Here we look for a shear strain between [001] and [010] that brings the minimum direct gap of Y2BiSbO7 (Imma) to 2.76 eV. The tolerance is 0.01 eV. The runs use PBE in Quantum ESPRESSO 7.5. Pick from 0, +1.8, +3.6 and +5.4 %. Those are the only settings we can run.

The first try is at 0 %, and it gives 2.84 eV. The first run sat at one end of the settings, and the value was too high. There is nowhere to go but the other way. So the next run uses +1.8 %, which gives 2.80 eV. A straight line through the last two points meets the target at roughly +3.6 %. So we try +3.6 % next. The result is 2.76 eV. Good, that is within the tolerance. No more runs are needed.